Band gap as a selection criterion for crystals that contain antimony

Among 11 crystals that contain antimony, one is sought whose band gap lies within 0.040 eV of 1.323 eV. The band gap is obtained candidate by candidate from PBEsol calculations in GPAW 26.7.0. The table below lists the formation energy for each candidate, taken from earlier calculations.

```
candidate,structure,formation energy (eV/atom)
In2SbAs,P1,-0.13
In6Sb5As,Cm,-0.10
Al5Sb2As3,Imm2,-0.29
TaVSb2O10,Amm2,-1.81
AlGa3Sb4,Amm2,-0.13
Al5Sb2As3,Cm,-0.29
InAu4Sb,C2,-0.03
LiSbSeS,Cc,-0.69
Cs2AgBiSb2,P-4m2,-0.26
Al4BSbAs4,Imm2,-0.22
Al6SbAs5,Cm,-0.36
```

The choice is guided by earlier results for crystals that contain antimony, in which a higher formation energy is mostly accompanied by a smaller band gap.

For In6Sb5As, the first candidate, the band gap comes out at 0.000 eV.

The value lies below the target, so TaVSb2O10, whose formation energy of -1.81 eV/atom is lower, is calculated next, giving 1.299 eV.

As the value meets the target of 1.323 eV within the tolerance, the search ends with this crystal.